Using PBE in Quantum ESPRESSO 7.5, we will calculate the density of 15 crystals that contain molybdenum one by one until we find one at 12.392 g/cm³, allowing a deviation of 0.400 g/cm³.

We already know the mean atomic mass of all candidates. It is listed below.

```
candidate  structure  mean atomic mass (u)
TiNb2MoN4      P-6m2                  48.2
W2MoO9         P-3m1                  50.6
Al12Mo          Im-3                  32.3
NbMoCN          P3m1                  53.7
MgMoPb2O6       I4/m                  63.1
SrCaWMoO8        I-4                  44.6
MoTe2O9        P-3m1                  41.3
ReMo3          Pm-3n                 118.5
Ba2CaMoO6      Fm-3m                  50.7
W2MoN3         P-6m2                  84.3
ZrHf2MoN4       P4mm                  75.0
AgMo3         P4/mmm                  98.9
Al2MoO6     P4_2/mnm                  27.3
Ta5MoC6         Cmmm                  89.4
WMoN2          P-3m1                  77.0
```

Since earlier results for crystals that contain molybdenum show that a higher mean atomic mass mostly comes with a higher density, the mean atomic mass gives us a hint about where to look. First on the list is Al12Mo, which gives a density of 3.199 g/cm³. Because the result is too low, we choose Ta5MoC6, whose mean atomic mass of 89.4 u is higher. Its result is 13.397 g/cm³. From the last two results, a linear estimate points to a mean atomic mass of roughly 83.8 u. We try W2MoN3, whose mean atomic mass of 84.3 u is nearest, and obtain 13.563 g/cm³. Contrary to expectation, W2MoN3 moved the result away from the target. The mean atomic mass alone does not decide the outcome, and the search goes on. Because the result is too high, we choose ZrHf2MoN4, whose mean atomic mass of 75.0 u is lower. Its result is 10.849 g/cm³. A straight line through the last two results puts the target at a mean atomic mass of about 80.3 u. Among the crystals left, WMoN2 comes nearest (77.0 u), and it gives 12.608 g/cm³. This crystal matches the target, which ends the search after five runs.